Selecting from crystals of space group P4/nmm by minimum direct gap

Which of 10 crystals of space group P4/nmm has a minimum direct gap of 5.0 eV, within 0.1 eV? The minimum direct gap is calculated for one candidate at a time with r2SCAN+D4 in VASP 6.6.1.

Earlier calculations provide the volume per atom for every candidate, as given in the following table.

```
candidate  volume per atom (Å³)
NaHO                       10.1
KMgSb                      31.6
BiBrO                      21.1
NaMgAs                     22.6
NaMgSb                     27.0
BiClO                      18.7
LiHO                        8.4
NaMgP                      20.9
LaClO                      19.4
BaClF                      23.1
```

Previous calculations on crystals of space group P4/nmm show that a smaller minimum direct gap is mostly found together with a larger volume per atom. The next candidate is chosen with this in mind.

For the first candidate, BiBrO, the minimum direct gap comes out as 2.8 eV. The result is too low, so a crystal with a smaller volume per atom is taken next: NaHO, with a volume per atom of 10.1 Å³. It gives 4.3 eV. The value lies below the target. Moving to a smaller volume per atom, the next choice is LiHO (volume per atom: 8.4 Å³), with the result 5.0 eV. This candidate satisfies the target within the tolerance, which completes the search after three runs.